The question here is at which pressure the lattice parameter a of AlB2N3 (C2/m) reaches 13.7151 Å, within 0.0300 Å. We'll answer it with r2SCAN+rVV10 calculations in VASP. The runs are limited to 0, 0.5, 1, 1.5 and 2 GPa, with nothing in between.

We start at 0.5 GPa and get 13.5688 Å.
The value so far is too low, and we know that pressure usually shortens the lattice parameters. That points us to 0 GPa, which gives 13.7194 Å.
That lands inside the tolerance around the target of 13.7151 Å, so we stop.
Between the runs, exactly 13.7151 Å would fall at approximately 0.014 GPa, by interpolation.